At which biaxial strain in the (110) plane does the volume per atom of CdSe (zinc blende) reach 28.682 Å³, within 0.040 Å³? Calculations with HSE06 in the unnamed code answer this. Runs are possible only at -3, -2, -1 and 0 %.

The search starts at 0 %. The result is 28.987 Å³. So far the value is too high. It is known that stretching a crystal usually gives it more volume. This points to -2 % as the next setting. The result is 28.392 Å³. A straight line through the last two runs reaches the target near -1.0 %. The nearest available setting is -1 %, which gives 28.685 Å³. This is within the tolerance of the target. The search ends with three runs in total.